## Adjusting share of Cd replaced by Mg to reach a target maximum zone-centre vibration frequency for CdS (rock salt)

The task is to find the share of Cd replaced by Mg at which CdS (rock salt) has a maximum zone-centre vibration frequency of 281.7 cm⁻¹, to within 2.0 cm⁻¹. I use r2SCAN in VASP for the runs. The workflow only runs at a fixed set of settings, so I can choose among 0, 25, 50, 75 and 100 % and no other values.

At 25 %, the first calculation yields 269.9 cm⁻¹. This is too low. To learn which way to move, I run a second point at 75 %, which gives 297.3 cm⁻¹. From the last two runs, a linear estimate gives roughly 47 %. I use 50 %, as close as the settings allow, and get 282.8 cm⁻¹. The value is within the tolerance, which completes the search in three runs.